Among 11 crystals that contain silver, we look for one whose maximum zone-centre phonon frequency without LO shift comes to 154 cm⁻¹, allowing 20 cm⁻¹ either way. We calculate the maximum zone-centre phonon frequency without LO shift with PBEsol in Quantum ESPRESSO 7.5, one crystal at a time. The table below lists the mean atomic mass of each candidate, which is already known:

| candidate | mean atomic mass (u) |
|---|---|
| Hf2Ag (I4/mmm) | 155.0 |
| TaCo2Ag (P4/mmm) | 101.7 |
| MgAgHBr2 (Pmmm) | 58.6 |
| BaAg2S2 (P-3m1) | 83.4 |
| AlAg (NiAs type) | 67.4 |
| RbAgS (P4/nmm) | 75.1 |
| KAgO2 (Cmcm) | 44.7 |
| GaAgO2 (P3m1) | 52.4 |
| K5AgTe3 (P-62m) | 76.2 |
| LiAg2Si (Heusler) | 62.7 |
| ScAgO2 (I4_1/amd) | 46.2 |

Let us use what is already known about crystals that contain silver. For these crystals, earlier results show that a higher mean atomic mass mostly comes with a lower maximum zone-centre phonon frequency without LO shift, and this helps us decide which candidate to try.

We begin the search with BaAg2S2. The result is 259 cm⁻¹. Since the value exceeds the target, the next candidate should have a higher mean atomic mass. The calculation for TaCo2Ag, whose mean atomic mass is 101.7 u, gives 267 cm⁻¹. Against our expectation, TaCo2Ag lands further from the target. This reminds us that the mean atomic mass is not the whole story. We carry on with the search. To bring the value down, a crystal with a higher mean atomic mass is needed. Hf2Ag, with a mean atomic mass of 155.0 u, gives 161 cm⁻¹. This matches the target of 154 cm⁻¹, so this crystal is the one we were looking for. The search took three runs.